### Selecting among crystals of space group Pm-3m by mean nearest-neighbour distance

Which of 11 crystals of space group Pm-3m has a mean nearest-neighbour distance of 2.143 Å, within 0.040 Å? We answer this by calculating the mean nearest-neighbour distance of one candidate after another with PBE in the unnamed code.

The mean atomic mass, known beforehand for all candidates, is given in the table below.

| candidate | mean atomic mass (u) |
|---|---|
| La4BiSb3 | 141.2 |
| Sc3HfN4 | 46.2 |
| LaB6 | 29.1 |
| Hf4C3N | 95.5 |
| Hf3InN4 | 88.3 |
| Pr3AlC | 92.3 |
| Cs3TeF | 109.1 |
| Zr4C3N | 51.9 |
| Si4Ge3Sn | 56.1 |
| NbV3C4 | 36.7 |
| Ti8Mn4BeOs3 | 73.9 |

Among crystals of space group Pm-3m, a higher mean atomic mass mostly goes with a larger mean nearest-neighbour distance, according to earlier results. The search uses this trend.

The first candidate is Pr3AlC, with a calculated mean nearest-neighbour distance of 2.699 Å. Since the result exceeds the target, the next candidate has a lower mean atomic mass. This is Sc3HfN4 (46.2 u), which gives 2.256 Å. Drawing a straight line through the last two points gives a mean atomic mass of about 34.4 u for the target. NbV3C4, with 36.7 u, is the nearest of those left and gives 2.129 Å. It is the crystal that was looked for, and the search ends here.